We want the biaxial strain in its plane that brings the mean nearest-neighbour distance of MoTeSe (single layer) to 2.5905 Å, to within 0.0010 Å. Calculations with PBEsol in GPAW are used to find it. Calculations are available only at the following settings: 0, +1, +2 and +3 %.

At +3 %, the first calculation gives 2.6043 Å. The next run uses +1 %. It was chosen because the value so far is too high and because stretching a crystal usually moves its atoms apart. The result is 2.5898 Å. That is close enough to 2.5905 Å to fall within the tolerance, and the search stops after two runs.